We search among 10 crystals of space group Imm2 for one with a Debye temperature of 353.16 K. A difference of 20.00 K is allowed. Each candidate is calculated in turn with rigid-ion Morse in LAMMPS. The table gives the known mean atomic mass of each candidate.

| candidate | mean atomic mass (u) |
|---|---|
| MnZn2O3 | 38.9 |
| CaMgTi2O6 | 25.6 |
| Ti2SiGeO8 | 27.0 |
| BaSc2TiO6 | 37.1 |
| Mg2Co3O5 | 30.5 |
| MgSc2ZnAl2O8 | 25.8 |
| Mg2Zn3O5 | 32.5 |
| Si3Sn2O10 | 32.1 |
| Si3Ge2O10 | 26.0 |
| Mg2Zn2SiSnO8 | 32.4 |

Among crystals of space group Imm2, a higher mean atomic mass mostly goes with a lower Debye temperature. Earlier results show this. It guides our choice.

Our first choice is Mg2Zn3O5. The calculated Debye temperature is 406.86 K.

This is too high. So we pick a crystal with a higher mean atomic mass: BaSc2TiO6, with 37.1 u. It gives 506.31 K.

The rule of thumb did not work for BaSc2TiO6. Its result lies further from the target. The mean atomic mass is only part of the story. We go on. Being too high, the value calls for a higher mean atomic mass. For MnZn2O3, with 38.9 u, the result is 351.04 K.

With this crystal the search is complete.